I used G0W0@PBEsol in VASP to find which of 8 crystals of space group C2/m that contain oxygen reaches a band gap of 2.1 eV. The tolerance was 0.2 eV, and each run covered one candidate. Before these calculations, the structures were relaxed with r2SCAN.

Below is the mean atomic mass of each candidate, known before the search.

| candidate | mean atomic mass (u) |
|---|---|
| InCu7O4 | 52.0 |
| AlGa2Ag3O6 | 48.8 |
| YAl3O6 | 26.6 |
| Y3GaCu4O8 | 44.9 |
| TlCu7O4 | 59.4 |
| YGa3Cu4O8 | 42.5 |
| Si3GeO8 | 23.7 |
| Y2Ti2O7 | 35.0 |

The choice was guided by earlier results for crystals of space group C2/m that contain oxygen. In those, a higher mean atomic mass mostly came with a smaller band gap.

The first candidate is Y2Ti2O7. Its band gap comes out as 6.1 eV. That is too high. So the next candidate has a higher mean atomic mass: InCu7O4, at 52.0 u. It gives 0.5 eV. Joining the last two results with a straight line, the target falls at a mean atomic mass of about 47.1 u. Of the remaining crystals, AlGa2Ag3O6 is closest, at 48.8 u. It gives 2.1 eV. So this is the crystal that meets 2.1 eV.